# Finding the strain along [100] under uniaxial stress that gives BaCu2S2 (I4/mmm) a chosen density

For BaCu2S2 (I4/mmm), we search for the strain along [100] under uniaxial stress that brings the density to 5.772 g/cm³, allowing a deviation of 0.006 g/cm³. All runs use PBE+D3 in CP2K 2026.2. Only the following settings are available for runs: -2, -1, 0, +1 and +2 %.

The first run, at +2 %, gives 5.668 g/cm³. Here stretching a crystal usually lowers its density. With the value so far too low, that places the next run at 0 %, and the result there is 5.730 g/cm³.

The linear estimate from the last two runs is about −1.4 %. The nearest setting we can use is −1 %, and it yields 5.759 g/cm³. The change was in the right direction but too small. Going further, to −2 %, we find 5.787 g/cm³. No setting meets the target of 5.772 g/cm³. Its value lies between the results for the neighbouring settings −2 % and −1 %, but both miss the tolerance. The nearer one is −1 %, which gives 5.759 g/cm³. Interpolating linearly between them, the target would be reached at about −1.5 %.